Finding the strain along [001] under uniaxial stress that gives MnIrSb (half-Heusler) a chosen uniaxial stress

At which strain along [001] under uniaxial stress does the uniaxial stress of MnIrSb (half-Heusler) reach 2.2 GPa, within 0.2 GPa? We answer this with calculations using MACE-MPA-0 in MACE. The available settings are -2.4, -1.2, +1.2 and +2.4 %. Values between them cannot be run.

Starting at −2.4 %, the calculation gives −2.7 GPa.

At this point the result is too low. It is known that more stretching needs more tensile stress. Applying this, the next setting is −1.2 %, and the run gives −1.3 GPa.

The result moved toward the target but did not reach it. So we go further, to +2.4 %, and get 2.3 GPa.

This meets the target: at +2.4 %, the result is 2.3 GPa.

If we interpolate between the runs, the setting for exactly 2.2 GPa is about +2.30 %.